The question here is which of 10 crystals that contain barium has a mean nearest-neighbour distance of 2.22 Å, within 0.04 Å. We calculate the mean nearest-neighbour distance one candidate at a time with PBE in VASP 6.6.1. The table below gives the mean atomic mass of each candidate, which we know in advance.

```json
[
  {"candidate": "BaBr2", "structure": "fluorite", "mean atomic mass (u)": 99.05},
  {"candidate": "BaSrZr2O6", "structure": "Amm2", "mean atomic mass (u)": 50.34},
  {"candidate": "BaCaS2", "structure": "R-3m", "mean atomic mass (u)": 60.38},
  {"candidate": "BaYbPI", "structure": "R3m", "mean atomic mass (u)": 117.06},
  {"candidate": "Ba4Br6O", "structure": "P6_3mc", "mean atomic mass (u)": 94.98},
  {"candidate": "Ba2TaPO6", "structure": "Fm-3m", "mean atomic mass (u)": 58.26},
  {"candidate": "BaGa5", "structure": "P6/mmm", "mean atomic mass (u)": 80.99},
  {"candidate": "BaTiF6", "structure": "P2/m", "mean atomic mass (u)": 37.40},
  {"candidate": "BaCaZn2Ge2", "structure": "P-6m2", "mean atomic mass (u)": 75.57},
  {"candidate": "Ba3Na2SrLi2H12", "structure": "P-4m2", "mean atomic mass (u)": 28.58}
]
```

To choose the next candidate, we lean on earlier results for crystals that contain barium, which show that those with a higher mean atomic mass mostly have a larger mean nearest-neighbour distance. The first candidate is BaTiF6, which gives 2.11 Å. This is below the target. The next crystal is Ba2TaPO6, whose mean atomic mass of 58.26 u is higher. It gives 2.21 Å. That settles it: this is the crystal we were looking for, found after two runs.